### Finding the strain along [0001] under uniaxial stress that gives InAlN2 (P3m1) a chosen minimum direct gap

The question is this. At which strain along [0001] under uniaxial stress does the minimum direct gap of InAlN2 (P3m1) reach 1.376 eV, within 0.020 eV? We answer it with calculations using HSE06@PBE in GPAW. The atomic positions and cell shapes had already been relaxed with PBEsol. The present calculations start from those structures. Runs can only be made at -1.5, 0, +1.5 and +3 %.

Our first run is at 0 %. It yields 1.298 eV. We are below the target so far. To learn which way to go, we calculate at +3 % as well, which gives 1.067 eV. The last two runs define a straight line. It meets the target at about -1.0 %, so we take the nearest setting, -1.5 %. The result is 1.387 eV. The result lies within the tolerance, so no further runs are needed.